The question is at which pressure the band gap of K2MgCrF6 (I4/mmm) reaches 0.97 eV, within 0.02 eV. Calculations with PBE in VASP answer it. Runs are possible only at the following settings: 0, 2.5, 5 and 10 GPa.

The first setting is 10 GPa. It yields 0.72 eV. The first run used a setting at one end of the range. Its result was too low. Only settings on one side now remain. The next run uses 2.5 GPa. It gives 0.97 eV. The target of 0.97 eV is met within the tolerance. The search stops here.